Which share of In replaced by Al gives the wanted band gap for GaIn4P5 (R3m)

The task is to find the share of In replaced by Al at which the band gap of GaIn4P5 (R3m) reaches 2.013 eV, within 0.020 eV. Calculations with HSE03 in the unnamed code answer it. Before these calculations, the structures had been relaxed with PBE. Settings are fixed in advance. They are 0, 25, 50, 87.5 and 100 %, and runs are possible at these only.

The first run is at 100 %. It gives 2.066 eV. The first run used the setting at one end of the range. Its value was too high. Only settings on one side remain. The next run uses 50 %. It gives 1.882 eV. The last two runs define a straight line. It meets the target near 86 %. The run is made at 87.5 %, the nearest setting, and gives 2.022 eV. This lies within the tolerance. The search took three runs.